Search among crystals of space group C2/m that contain selenium for a wanted longitudinal speed of sound

Calculations with PBEsol in VASP were run one candidate at a time to find which of 8 crystals of space group C2/m that contain selenium had a longitudinal speed of sound of 3.2 km/s, within 0.1 km/s. The table below gives the volume per atom for each candidate, taken from calculations made earlier.

| candidate | volume per atom (Å³) |
|---|---|
| Mg6Te4SeS | 23.396 |
| KHgSe | 30.186 |
| Mg2ZnCdSe4 | 20.378 |
| Ba2Bi2Se3O2 | 26.130 |
| Mg3ZnSe4 | 19.785 |
| La4SeSO4 | 19.663 |
| BiTeSe | 31.321 |
| Sb4Te3Se3 | 28.915 |

Earlier results for crystals of space group C2/m that contain selenium showed that those with a larger volume per atom mostly had a lower longitudinal speed of sound, and this guided the choice of candidates.

The search began with KHgSe. Its longitudinal speed of sound was calculated as 2.6 km/s. Because the last result was too low, Sb4Te3Se3, with a smaller volume per atom of 28.915 Å³, was calculated next and gave 3.2 km/s. This was the crystal in question, found after two runs.